# Search among crystals of two elements for a given minimum direct gap

The aim is to find which of 12 crystals of two elements has a minimum direct gap of 2.380 eV, within 0.200 eV. The minimum direct gap is calculated for one candidate at a time with G0W0@PBE in VASP. The calculations use geometries relaxed earlier with LDA. Known values of mean atomic mass for all candidates are listed here.

```
candidate    structure  mean atomic mass (u)
GaP        zinc blende                  50.3
InP        zinc blende                  72.9
SiGe              Pmm2                  50.4
SnO2            rutile                  50.2
Ta2O5             Cmmm                  63.1
GeS2             I-42d                  45.6
BP         zinc blende                  20.9
ZnTe          wurtzite                  96.5
AlSb       zinc blende                  74.4
AlP        zinc blende                  29.0
CaO          rock salt                  28.0
HfO2            P2_1/c                  70.2
```

The candidates are crystals of two elements. For such crystals of two elements, earlier results link a higher mean atomic mass with a smaller minimum direct gap in most cases. The choice relies on this link.

The first candidate is GeS2, with a minimum direct gap of 3.718 eV.

Above target. Next is Ta2O5, chosen for its higher mean atomic mass (63.1 u), with the result 4.097 eV.

For Ta2O5, the result departs from the rule of thumb and moves away from the target. Factors besides mean atomic mass play a role here. The search proceeds. Since the value is above the target, a crystal with a higher mean atomic mass is chosen next. This is ZnTe (96.5 u), which gives 2.467 eV.

This crystal is the one that was looked for, and the search ends here.